This section shows how the biaxial strain in the (0001) plane needed for a minimum direct gap of 2.51 eV in Si4SnC5 (R3m) can be found by calculation. We accept a deviation of 0.02 eV and use PBE in VASP. Only the settings -1, -0.5, 0, +0.5 and +1 % are available for the calculations.

The first run, at 0 %, gives 2.58 eV. So far the result is too high. To find out which direction lowers it, we try −1 % and obtain 2.41 eV. A linear estimate from the last two runs places the target near −0.41 %. The closest setting we can use is −0.5 %, and there the result is 2.50 eV. This lies within the tolerance, and we stop the search at this point.